The question here is at which biaxial strain in the (010) plane the volume per atom of Te2H3C4NO (P-1) reaches 13.916 Å³, to within 0.060 Å³. We answer it with r2SCAN+D3(BJ) calculations in the unnamed plane-wave code. We can run calculations at -3, -1.5, 0, +1.5 and +3 % and at no other settings.

The search begins with a run at +1.5 %, giving 14.877 Å³. The value so far is too high. Since stretching a crystal usually gives it more volume, the next run moves to 0 %, which gives 14.574 Å³. The linear estimate based on the last two results is about -3.3 %, so the next run is at -3 %, the nearest available setting. It gives 13.954 Å³. That is within the tolerance, and the search is complete.

Here is the full list of runs from this section, in the order they were run.

```
strain (%)  volume per atom (Å³)
1.5                       14.877
0                         14.574
-3                        13.954
```